Which of the 13 films that contain sulfur has an electron affinity of 3.92 eV, within 0.10 eV? We calculate the electron affinity of one candidate after another with WC in GPAW 26.7.0. The geometries were taken from an earlier relaxation with PBEsol, a method different from the one used here. We begin from the band gaps obtained in earlier calculations, shown for each candidate in the table that follows.

| candidate | crystal structure | film | band gap (eV) |
|---|---|---|---|
| Ge3TeSeS(11-20) | P3m1 | 9.9 Å | 0.6 |
| MgS(001) | rock salt | 10.4 Å | 3.0 |
| CdS(110) | zinc blende | 10.3 Å | 1.6 |
| Na3PS4(001) | – | 14 Å, S at the surface | 2.4 |
| Ca2SF2(11-20) | – | 10 Å, Ca at the surface | 3.2 |
| Cd3Se2S(010) | Imm2 | 19.1 Å | 1.0 |
| Pb2SeS(110) | P4/mmm | 6.0 Å | 1.3 |
| Ca6Pb4S5F10(11-20) | – | 10 Å, Pb at the surface | 2.3 |
| Mg3HgTe2S2(11-20) | P3m1 | 10.8 Å | 1.5 |
| BaCaS2(11-20) | R-3m | 6.3 Å | 1.4 |
| Hg2SeS(110) | – | 9 Å, S at the surface | 0.6 |
| MgCdSeS(11-20) | P3m1 | 16.7 Å | 2.0 |
| SnS(010) | Pnma | 4.0 Å | 1.2 |

Among films that contain sulfur, a larger band gap has mostly gone together with a smaller electron affinity in earlier results. This trend, which we apply only within films that contain sulfur, guides our choice.

For the first candidate, Ca2SF2(11-20), the calculation gives 1.45 eV. That is too low, so the next candidate should have a smaller band gap: Pb2SeS(110), with 1.3 eV, which gives 3.08 eV. The value is too low. A smaller band gap should help, so we take Ge3TeSeS(11-20), whose band gap is 0.6 eV, and obtain 4.04 eV. That is too high, so the next candidate should have a larger band gap: Cd3Se2S(010), with 1.0 eV, which gives 4.75 eV. Contrary to the rule of thumb, Cd3Se2S(010) takes us further from the target. The band gap evidently does not decide everything, and we go on from here. Since the result is above the target, we turn to a crystal with a larger band gap, namely SnS(010) (1.2 eV). It gives 3.85 eV. We have therefore found the crystal in question and can stop here.